TiAlIrRu (P4mm): setting the mean nearest-neighbour distance by strain along [001] under uniaxial stress

Our goal here: a mean nearest-neighbour distance of 2.612 Å for TiAlIrRu (P4mm), within 0.001 Å, by choosing the right strain along [001] under uniaxial stress. All runs are done with PBEsol in GPAW. The settings we are able to run are -1.5, 0, +1.5 and +3 %, and no others.

At 0 %, our first calculation gives 2.601 Å. It helps to remember that stretching a crystal usually moves its atoms apart. Our value is too low, so +3 % is the next setting on the right side, and it gives 2.612 Å. That falls within the tolerance, so the search is finished.